Which of 15 crystals of three elements has a band gap of 4.5 eV, within a tolerance of 0.2 eV? To answer this, the band gap is computed for each candidate in turn with LAK in VASP 6.6.1. The atomic positions and cell shapes were taken from earlier relaxations carried out with PBE. For all candidates, the mean atomic mass is available beforehand and appears in the table that follows.

| candidate | structure | mean atomic mass (u) |
|---|---|---|
| TiGeO4 | Pnc2 | 30.75 |
| HfGeO4 | I4_1/a | 52.52 |
| SrAgBi | P6_3/mmc | 134.82 |
| Ga2In3As5 | I-4m2 | 85.85 |
| CaIn2Se4 | I-42m | 83.66 |
| SrTiO3 | I4/mcm | 36.70 |
| CoAgO2 | R-3m | 49.70 |
| SnSiO4 | C2 | 35.13 |
| TiMoN2 | P3m1 | 42.96 |
| CoPtO2 | R-3m | 71.50 |
| Zr3VN4 | Pm-3m | 47.58 |
| MgCdTe2 | R3m | 97.98 |
| TaWMo | Fmm2 | 153.58 |
| CdHg2Te3 | Imm2 | 149.40 |
| GaAl3N4 | Pm | 25.84 |

Prior results for crystals of three elements suggest that the band gap is mostly smaller where the mean atomic mass is higher, and the search makes use of this relation.

1. The initial candidate, Zr3VN4, gives a value of 0.0 eV.
2. Because this value is below the target, the next calculation concerns TiGeO4, whose mean atomic mass is lower, at 30.75 u. It returns 3.0 eV.
3. This result is too low, so a crystal with a lower mean atomic mass is taken next: GaAl3N4, whose mean atomic mass is 25.84 u. It gives 4.4 eV.

With this value the search is complete, as this crystal meets the requirement.